Task: among 8 films with (11-20) faces that contain sulfur, find one with a band gap of 1.807 eV, within 0.050 eV. Each candidate is calculated in turn with AM05 in SIESTA.

We already have the mean nearest-neighbour distance of each candidate from earlier calculations. They are listed below.

| candidate | crystal structure | film | mean nearest-neighbour distance (Å) |
|---|---|---|---|
| Hg2TeS(11-20) | R3m | 8.8 Å | 2.584 |
| Cd3Hg3Te2S4(11-20) | – | 7 Å, S at the surface | 2.637 |
| ZnCd2SeS2(11-20) | P3m1 | 8.3 Å | 2.420 |
| KYS2(11-20) | R-3m | 6.1 Å | 2.763 |
| Zn3Cd2S5(11-20) | R3m | 7.8 Å | 2.342 |
| Cd2SeS(11-20) | R3m | 6.3 Å | 2.531 |
| NaBiSeS(11-20) | R3m | 4.1 Å | 2.635 |
| ZnHgS2(11-20) | R3m | 7.9 Å | 2.357 |

For films with (11-20) faces that contain sulfur, those with a larger mean nearest-neighbour distance mostly have a smaller band gap. This guides the choice.

The first candidate is Zn3Cd2S5(11-20). Its band gap comes out as 2.436 eV. The value is too high. A larger mean nearest-neighbour distance should help, so we try Cd2SeS(11-20) (2.531 Å). It gives 1.814 eV. This crystal matches the target. The search ends.